Choosing the biaxial strain in the (001) plane at which ZnCd2HgS4 (Pm) attains a required volume per atom

We want the biaxial strain in the (001) plane at which ZnCd2HgS4 (Pm) has a volume per atom of 23.617 Å³, within 0.060 Å³. To find it, runs are made with LDA in SIESTA. Runs are possible at -3, -1.5, 0, +1.5 and +3 % and at no other settings.

The first run, at 0 %, gives 23.043 Å³. So far the result is too low. Given that stretching a crystal usually gives it more volume, the setting on the side indicated is +1.5 %, and it yields 23.338 Å³. From the last two runs, a linear estimate places the target near +2.9 %. The run at +3 %, the nearest available, yields 23.628 Å³. This is within the tolerance of the target, and the search is complete.